Searching among crystals of three elements for a given formation energy

Here we search 11 crystals of three elements for a formation energy of -2.1941 eV/atom, allowing 0.0900 eV/atom either way. Every calculation is a SevenNet-l3i5 run in SevenNet 0.13.0, made for one candidate before moving on. Each candidate's mean atomic mass is available in advance, and the values are set out below.

| candidate | structure | mean atomic mass (u) |
|---|---|---|
| LiY2Ru | Heusler | 71.5 |
| FeCo2Pt | Cm | 92.2 |
| Al5As3P2 | R3m | 42.2 |
| Mn2FeNi | P2/m | 56.1 |
| Ga4As3P | Cm | 66.8 |
| CuAg5Sn2 | Pmm2 | 105.0 |
| CuPO2 | P4mm | 31.6 |
| InAlSb2 | P-4m2 | 96.3 |
| Zn2PCl | P-6m2 | 49.3 |
| Si3SnO8 | P2 | 27.6 |
| HfSi3O8 | Immm | 32.6 |

Previous results for crystals of three elements suggest that a higher mean atomic mass generally accompanies a higher formation energy. The choice of candidate is guided by this.

1. For the first candidate, CuPO2, we obtain a formation energy of -0.4158 eV/atom.
2. Too high, so a lower mean atomic mass is wanted. We take Si3SnO8 (27.6 u), which yields -2.2241 eV/atom.

The search is complete: Si3SnO8 gives -2.2241 eV/atom, found after two runs.